The goal is a work function of 4.781 eV, with a tolerance of 0.040 eV, among 9 films with (010) faces that contain molybdenum. We work through them one by one with PBEsol calculations in VASP.

We can start from what earlier calculations tell us, namely the mean nearest-neighbour distance of each candidate:

\begin{tabular}{lrrr}
\hline
candidate & crystal structure & film & mean nearest-neighbour distance (Å) \\
\hline
NbW2Mo2(010) & Fmmm & 9.0 Å & 2.68 \\
W3Mo2(010) & Fmmm & 8.9 Å & 2.66 \\
W2Mo(010) & Fmmm & 4.5 Å & 2.57 \\
Al4RuMo(010) & Cmmm & 12.7 Å & 2.58 \\
Al2WMoSi2(010) & – & 8 Å, Al at the surface & 2.59 \\
Ta2W2Mo(010) & Fmm2 & 4.6 Å & 2.62 \\
WMo(010) & Imma & 8.9 Å & 2.66 \\
Ta2WMo(010) & Immm & 9.2 Å & 2.71 \\
TiMo3N2(010) & Imm2 & 4.2 Å & 2.07 \\
\hline
\end{tabular}

Among films with (010) faces that contain molybdenum, a larger mean nearest-neighbour distance has mostly gone with a larger work function in earlier results, so we can use the mean nearest-neighbour distance as a guide.

Let's begin with NbW2Mo2(010). Its work function is 4.708 eV.

Too low. We go to a larger mean nearest-neighbour distance and take Ta2WMo(010), whose mean nearest-neighbour distance is 2.71 Å. That gives 4.809 eV.

That meets the target of 4.781 eV within the tolerance, so this crystal is the answer. The search took two runs.